Biaxial strain in the (0001) plane required for a target density in CuAgCl2 (P3m1)

Calculations with GFN1-xTB in tblite are used to find the biaxial strain in the (0001) plane at which CuAgCl2 (P3m1) has a density of 4.11 g/cm³, within 0.01 g/cm³. No settings other than 0, +1.2, +2.4 and +3.6 % can be used for runs.

A first run is made at 0 % and gives 4.25 g/cm³. The value obtained so far is too high. Since stretching a crystal usually lowers its density, +1.2 % was run next, and 4.20 g/cm³ was obtained. By linear estimate, the target should be reached at about +3.4 %. The next run is therefore made at +3.6 %, which gives 4.11 g/cm³. This lies within the tolerance of the target, and the search is stopped here.

The runs are summarized in the following table in order of execution.

```json
[
  {"strain (%)": 0, "density (g/cm³)": 4.25},
  {"strain (%)": 1.2, "density (g/cm³)": 4.20},
  {"strain (%)": 3.6, "density (g/cm³)": 4.11}
]
```